### How I picked one of the crystals of space group C222 that contain oxygen for its lattice parameter a

Which of 12 crystals of space group C222 that contain oxygen has a lattice parameter a of 5.5349 Å, within 0.0200 Å? I worked through them one at a time with PET-OMat-S calculations in UPET.

I started from the mean atomic mass, which is known for all candidates:

```
candidate,mean atomic mass (u)
TiSi2O6,22.23
HfVIr2O8,61.82
HfTi2MoO8,41.51
Ti3SnO8,32.53
ZrHfMo2O8,49.13
Ti2NbVO8,30.63
HfTiV2O8,38.02
ZrSi2O6,27.04
TaNb3O8,48.97
Hf3VO8,59.53
ZrHf2TiO8,52.01
HfSi2O6,36.74
```

In earlier results for crystals of space group C222 that contain oxygen, the ones with a higher mean atomic mass mostly had a larger lattice parameter a, which is what I used here.

For ZrHf2TiO8, my first candidate, the lattice parameter a is 5.5991 Å.

This is too high, so a crystal with a lower mean atomic mass is next: TaNb3O8, with 48.97 u. It gives 5.7749 Å.

That result for TaNb3O8 goes against the trend, so the mean atomic mass alone doesn't decide it. I continued from this point. With the value too high, the next candidate is Ti3SnO8, with a lower mean atomic mass (32.53 u). It yields 5.4311 Å.

Fitting a straight line to the last two results, the target should be at a mean atomic mass of roughly 37.49 u. The closest remaining candidate is HfTiV2O8 (38.02 u), which gives 5.4239 Å.

That result for HfTiV2O8 goes against the trend, so the mean atomic mass alone doesn't decide it. I continued from this point. To bring the value up, HfTi2MoO8 is chosen for its higher mean atomic mass (41.51 u). Result: 5.5338 Å.

This is the one, and the search ends here.